Which of 12 crystals that contain magnesium has a band gap of 2.388 eV, within 0.070 eV? The band gap is calculated with PBEsol in SIESTA 5.4.2, one candidate at a time.

The table lists the mean nearest-neighbour distance for each candidate, taken from earlier calculations.

```json
[
  {"candidate": "MgCd2O3 (Imm2)", "mean nearest-neighbour distance (Å)": 2.06},
  {"candidate": "MgGeSbAs (I2_12_12_1)", "mean nearest-neighbour distance (Å)": 2.57},
  {"candidate": "Mg3Cd2Se2S3 (R3m)", "mean nearest-neighbour distance (Å)": 2.52},
  {"candidate": "LiMgAs (half-Heusler)", "mean nearest-neighbour distance (Å)": 2.68},
  {"candidate": "MgSnSe2 (P4/mmm)", "mean nearest-neighbour distance (Å)": 2.89},
  {"candidate": "MgB2 (P6/mmm)", "mean nearest-neighbour distance (Å)": 2.02},
  {"candidate": "MgSiBi2 (P3m1)", "mean nearest-neighbour distance (Å)": 2.72},
  {"candidate": "Na2MgPb (P6_3/mmc)", "mean nearest-neighbour distance (Å)": 3.14},
  {"candidate": "MgZnCdPbTe4 (Cm)", "mean nearest-neighbour distance (Å)": 2.76},
  {"candidate": "MgMoN2 (P6_3/mmc)", "mean nearest-neighbour distance (Å)": 2.13},
  {"candidate": "MgZn2Be2O5 (Cm)", "mean nearest-neighbour distance (Å)": 1.77},
  {"candidate": "MgCdTe2 (P4/mmm)", "mean nearest-neighbour distance (Å)": 2.99}
]
```

Earlier results for crystals that contain magnesium show that those with a larger mean nearest-neighbour distance mostly have a smaller band gap, and this guides the choice.

1. First up is Mg3Cd2Se2S3, with a result of 1.819 eV.
2. The result is too low. Next is MgMoN2, whose mean nearest-neighbour distance is smaller at 2.13 Å, and it gives 0.707 eV.
3. The result for MgMoN2 moved away from the target, against the rule of thumb, so mean nearest-neighbour distance is not all that counts. The search goes on. Since the value is too low, MgZn2Be2O5 follows, with its smaller mean nearest-neighbour distance of 1.77 Å. The result is 2.364 eV.

This crystal meets the target within the tolerance, which ends the search.